One candidate at a time, the density of 15 crystals that contain oxygen is calculated with MACE-MPA-0 in MACE 0.3.16 until one comes to 7.406 g/cm³ within 0.200 g/cm³.

Each candidate's mean atomic mass is known in advance:

\begin{tabular}{lrr}
\hline
candidate & structure & mean atomic mass (u) \\
\hline
ZrNbO4 & P4/nbm & 41.4 \\
ZrSiO4 & C2/m & 30.6 \\
LiAlO2 & P3m1 & 16.5 \\
SrCu3O4 & Cmmm & 42.8 \\
Sr2TaInO6 & Fm-3m & 56.7 \\
SrTiSnPbO6 & F-43m & 55.7 \\
AlAsO4 & P3\_121 & 27.7 \\
HfSnPb2O6 & I4mm & 80.8 \\
Hf2TiGeO8 & P2 & 50.5 \\
TlCu7O4 & C2/m & 59.4 \\
MgZnO2 & C2 & 30.4 \\
Ba4Sn5PbO15 & P4/mmm & 63.6 \\
Zr3HfO8 & P-42m & 48.3 \\
LuPO4 & I4\_1/amd & 45.0 \\
La2MgO4 & I4/mmm & 52.3 \\
\hline
\end{tabular}

In crystals that contain oxygen, as earlier results show, a higher density mostly accompanies a higher mean atomic mass. The search uses this as a guide.

Candidate one is LiAlO2: 2.647 g/cm³.

The result falls short, so a higher mean atomic mass is tried: TlCu7O4, at 59.4 u, gives 6.617 g/cm³.

A straight line through the last two results puts the target at a mean atomic mass of about 67.9 u. Of those left, Ba4Sn5PbO15 comes nearest (63.6 u) and gives 7.272 g/cm³.

Close enough to 7.406 g/cm³, so this crystal is the one looked for.